Calculations with PBEsol in GPAW are used to find, among 10 sheets that contain fluorine, a crystal with an effective electron mass of 0.403 mₑ, within 0.020 mₑ. The candidates are treated one at a time. Previous calculations have established the band gap of each candidate. The table below presents these values.

```
candidate	band gap (eV)
SrBiO2F	1.4
PbBrF	2.9
SiPH6F	4.9
TlF	3.5
CdF2	3.8
SrBiSe2F	0.7
CsF	4.5
PbClF	3.3
Mg2Br3F	2.3
SrBiS2F	0.7
```

For sheets that contain fluorine, previous results suggest that the band gap and the effective electron mass tend to rise together: those with a larger band gap mostly have a larger effective electron mass. This serves as a guide in the present search.

The search begins with CdF2, for which the calculation gives 0.550 mₑ. To lower the result, a candidate with a smaller band gap is selected, namely PbBrF (2.9 eV). It yields 0.414 mₑ. This crystal is therefore the one that was sought, and the search ends after two runs.